Among 12 crystals of two elements, one with a density of 17.0 g/cm³, within 0.5 g/cm³, is to be found. Candidates are calculated one by one with RPBE+D3(BJ) in the unnamed code.

The following table gives the known mean atomic mass of each candidate.

\begin{tabular}{lrr}
\hline
candidate & structure & mean atomic mass (u) \\
\hline
BN & zinc blende & 12 \\
MnPt & P4/mmm & 125 \\
MoP & WC type & 63 \\
ZnSe & zinc blende & 72 \\
TiC & rock salt & 30 \\
MnO2 & P-3m1 & 29 \\
NiO & rock salt & 37 \\
TaRu & P4/mmm & 141 \\
HgS & zinc blende & 116 \\
ZrB2 & P6/mmm & 38 \\
TaN & rock salt & 97 \\
CaO & rock salt & 28 \\
\hline
\end{tabular}

Among crystals of two elements, a higher mean atomic mass mostly goes with a higher density, according to earlier results. This helps us choose the next candidate. A calculation for HgS comes first and yields 8.1 g/cm³. Too low. We therefore choose TaRu, whose mean atomic mass is higher (141 u), and find 16.9 g/cm³. This crystal meets the requirement, and we stop here after two runs.